At which biaxial strain in the (001) plane does the density of Ga5SbAs2P2 (Cm) reach 5.07 g/cm³, within 0.01 g/cm³? Calculations with PBEsol in VASP can answer this. Runs were possible at a fixed set of settings only. These were -1, 0, +1 and +2 %.

We start at 0 %. The result is 5.01 g/cm³.

It is known that stretching a crystal usually lowers its density. With the value too low, the search turns to -1 %. The result there is 5.07 g/cm³. That is within the tolerance, and the search ends.